### Finding the biaxial strain in the (0001) plane that gives EuSnN2 (P3m1) its target mean nearest-neighbour distance

This part of the work searches over biaxial strain in the (0001) plane for EuSnN2 (P3m1) until its mean nearest-neighbour distance matches 2.166 Å to within 0.001 Å, using MACE-MPA-0 calculations in MACE. We can carry out the calculations at -0.8, 0, +0.8 and +1.6 %, and at no other settings.

First up is the run at 0 %, which gives 2.156 Å. Our current value is too low, and stretching a crystal usually moves its atoms apart. That tells us which side to search, so the next setting was +1.6 %, giving 2.166 Å. With 2.166 Å at +1.6 %, the target of 2.166 Å is met, and we stop there after two runs.